Screening crystals that contain arsenic by density

The goal is a density of 7.59 g/cm³, within 0.20 g/cm³. The candidates are 8 crystals that contain arsenic. We calculate them one after the other with optB88-vdW, using SIESTA. Each candidate has a known mean atomic mass. You find it in the following table.

| candidate | mean atomic mass (u) |
|---|---|
| Cd2AsPSe6 (R3) | 80 |
| GaB2As3 (P3m1) | 53 |
| Zn4SbAs (P4mm) | 76 |
| Mg4As2S (P4/mmm) | 40 |
| AlIn5As4N2 (Pmm2) | 77 |
| K2CuAs (Cmcm) | 54 |
| La2GaPd2As (Imm2) | 106 |
| TaNb4As5 (C2/m) | 93 |

This rule holds for crystals that contain arsenic in earlier results: if the mean atomic mass is higher, the density is mostly higher too. It guides the search.

1. The first candidate is AlIn5As4N2. The calculation gives 5.49 g/cm³.
2. The result is too low, so we go to a higher mean atomic mass. The next candidate is La2GaPd2As (mean atomic mass 106 u). We get 7.48 g/cm³.

This matches the target of 7.59 g/cm³. The search ends here.